## Finding a target substitution energy among lead-doped crystals

Which of 10 lead-doped crystals has a substitution energy of 2.1 eV, within 0.1 eV? The substitution energy is calculated with MACE-MPA-0 in MACE, one candidate at a time.

Listed below is the distance to the site's neighbours for each candidate, taken from earlier calculations.

| candidate | crystal structure | defect | mean distance to neighbours (Å) |
|---|---|---|---|
| Ti2NbAlRu4 | R-3m | Pb-doped, cell of 32 atoms | 2.899 |
| InAs | rock salt | Pb-doped, cell of 32 atoms | 2.961 |
| Hf3Sb | P6_3/mmc | Pb-doped, cell of 24 atoms | 3.146 |
| Pt2Bi3Sb | R-3 | Pb-doped, cell of 24 atoms | 2.940 |
| ScGaIn2O6 | R3 | Pb-doped, cell of 40 atoms | 2.234 |
| BiSeI | Pnma | Pb-doped, cell of 24 atoms | 3.137 |
| InN | zinc blende | Pb-doped, cell of 32 atoms | 2.305 |
| Zr4Ti4N5 | P-4m2 | Pb-doped, cell of 26 atoms | 2.668 |
| HfWN2 | P-6m2 | Pb-doped, cell of 36 atoms | 2.470 |
| GaAs | wurtzite | Pb-doped, cell of 48 atoms | 2.716 |

For lead-doped crystals, a larger distance to the site's neighbours has mostly gone with a lower substitution energy in earlier results. The choice is guided by that.

For Pb-doped InAs, the first candidate, the substitution energy is 0.2 eV. With the value too low, Pb-doped HfWN2 is tried next for its smaller distance to the site's neighbours of 2.470 Å. Result: 3.8 eV. From the last two results, a straight line points to a distance to the site's neighbours near 2.702 Å. Running Pb-doped GaAs, at 2.716 Å, gives 1.3 eV. Linear estimate: a distance to the site's neighbours near 2.637 Å. The closest remaining candidate is Pb-doped Zr4Ti4N5 at 2.668 Å, which yields 2.1 eV. With a result matching 2.1 eV, this crystal is the one looked for. It took four runs.